### Screening crystals that contain gallium for a wanted value of the minimum direct gap

Out of 12 crystals that contain gallium we seek one whose minimum direct gap is 3.42 eV to within 0.10 eV, computing the minimum direct gap for one candidate at a time with optB88-vdW in VASP 6.6.1. Before these calculations, the crystal structures had been relaxed with PBEsol.

The following table lists the candidates with their mean atomic mass, which is known beforehand.

| candidate | mean atomic mass (u) |
|---|---|
| Ga2InBiO6 (R3) | 55.92 |
| Sc2AlGaO6 (P-6m2) | 28.26 |
| Al3GaO6 (R-3) | 24.67 |
| GaAlAs2 (R3m) | 61.64 |
| GaInO3 (C2/m) | 46.51 |
| Ga2SiGeO7 (Cm) | 32.01 |
| VGaS4 (Cmcm) | 41.48 |
| GaIn3O6 (R3) | 51.02 |
| AlGa3As2P2 (P3m1) | 55.99 |
| Ga2Tl2Te3Se (Fmm2) | 126.25 |
| LiGaW2O8 (P2/c) | 47.69 |
| AlGa2InO6 (R3) | 37.72 |

For crystals that contain gallium, earlier results suggest that the mean atomic mass and the minimum direct gap mostly move in opposite directions. Candidates with a higher mean atomic mass are therefore expected to have a smaller minimum direct gap.

1. Candidate 1 is GaIn3O6, giving 1.59 eV.
2. Since the value is too low, the next crystal should have a lower mean atomic mass. The choice is Al3GaO6, at 24.67 u, and it yields 4.90 eV.
3. From the last two points, a straight line suggests a mean atomic mass of about 36.45 u. Among those left, AlGa2InO6 is closest at 37.72 u. Its result is 2.99 eV.
4. A straight line through the last two results puts the target at a mean atomic mass of about 34.78 u. Of the remaining candidates, Ga2SiGeO7 comes nearest (32.01 u), and it gives 2.84 eV.
5. This runs against the rule of thumb: the result for Ga2SiGeO7 lies further from the target. The mean atomic mass is therefore not the only thing that matters, and the search proceeds. Since the value is too low, the next crystal should have a lower mean atomic mass. The choice is Sc2AlGaO6, at 28.26 u, and it yields 3.44 eV.

With this the search is complete. This crystal meets the target of 3.42 eV within the tolerance.